Si3Ge2Sn2C3 (R3m): biaxial strain in the (0001) plane required for a target mean nearest-neighbour distance

We seek the biaxial strain in the (0001) plane at which the mean nearest-neighbour distance of Si3Ge2Sn2C3 (R3m) reaches 2.1056 Å within 0.0008 Å, using calculations with MACE-MPA-0 in MACE. Computations were restricted to 0, +0.8, +1.6 and +2.4 %.

Starting at +2.4 %, the result is 2.1110 Å.

As stretching a crystal usually moves its atoms apart and the result so far is too high, the search moves to +1.6 %, giving 2.1071 Å.

Since the last step fell short, the run at +0.8 %, further in the same direction, follows and gives 2.1032 Å.

Between the neighbouring settings +0.8 % and +1.6 % the result passes the target of 2.1056 Å, yet neither run is within tolerance. The nearest result is 2.1071 Å, from +1.6 %. Interpolating linearly gives about +1.29 % for the target.